The aim was to find which of 8 crystals that contain niobium had a formation energy of -0.8672 eV/atom, within 0.0200 eV/atom. The formation energy was calculated with rev-vdW-DF2 in VASP 6.6.1, one candidate at a time.

The known values of mean atomic mass for the candidates were:

```json
[
  {"candidate": "TaNbCr2Se8", "structure": "Pm", "mean atomic mass (u)": 84.1},
  {"candidate": "NbMo3Te5Se3", "structure": "P3m1", "mean atomic mass (u)": 104.6},
  {"candidate": "NbBSe", "structure": "R-3m", "mean atomic mass (u)": 60.9},
  {"candidate": "NbMoSe4", "structure": "P-3m1", "mean atomic mass (u)": 84.1},
  {"candidate": "NbS2", "structure": "R3m", "mean atomic mass (u)": 52.3},
  {"candidate": "NbW2MoS8", "structure": "Pmm2", "mean atomic mass (u)": 67.8},
  {"candidate": "NbCrSe2S2", "structure": "P2/m", "mean atomic mass (u)": 61.2},
  {"candidate": "TiNbSe4", "structure": "P-6m2", "mean atomic mass (u)": 76.1}
]
```

For crystals that contain niobium, earlier results showed that the formation energy was mostly higher where the mean atomic mass was higher. The search made use of this. First, NbCrSe2S2 was calculated, giving -0.7981 eV/atom. The value lay above the target. NbS2, with a lower mean atomic mass of 52.3 u, was calculated next and gave -1.2154 eV/atom. A straight line through the last two results put the target at a mean atomic mass of about 59.7 u. Of the remaining candidates, NbBSe (60.9 u) came nearest and gave -0.8615 eV/atom. With this result, the crystal that had been sought was found after three runs.